# The strain along [001] under uniaxial stress at which V3Pt (Pm-3n) attains a prescribed volume per atom

For V3Pt (Pm-3n), the strain along [001] under uniaxial stress is to be found at which the volume per atom equals 14.15 Å³ within 0.01 Å³. To this end, a series of calculations is performed in LAMMPS with MEAM. Runs were possible at 0, +1, +2 and +3 % only, and the discussion below is confined to these settings.

As a starting point, the calculation at 0 % gives 14.01 Å³. At +1 %, the calculation gives 14.05 Å³. This setting was selected because the preceding value was too low and because stretching a crystal usually gives it more volume. From the last two runs, a linear estimate gives about +3.5 %. Of the available settings, +3 % lies closest, and it yields 14.15 Å³. This is sufficiently close to the target value of 14.15 Å³, and the search ends here.